# ScAl5N6 (C2/m): choosing the strain along [010] under uniaxial stress to reach a given minimum direct gap

This section determines the strain along [010] under uniaxial stress at which ScAl5N6 (C2/m) has a minimum direct gap of 4.12 eV, to within 0.02 eV, using mBJ calculations in VASP. The geometry of each crystal comes from a prior relaxation with PBEsol. I could run the calculations only at the following settings: -2, -1, 0, +1 and +2 %.

At 0 %, the first calculation yielded 4.21 eV. The value was too high. Since one run alone does not indicate the direction, a second run followed at -2 %, giving 4.39 eV.

A linear estimate from the last two results puts the target near +1.0 %. I used the closest available setting, +1 %, which gave 4.12 eV. Since this value lies within the tolerance, no further runs were needed, and the search took three runs in total.

For reference, every run mentioned in this article appears in the table below, in the sequence in which it was made.

| strain (%) | minimum direct gap (eV) |
|---|---|
| 0 | 4.21 |
| -2 | 4.39 |
| 1 | 4.12 |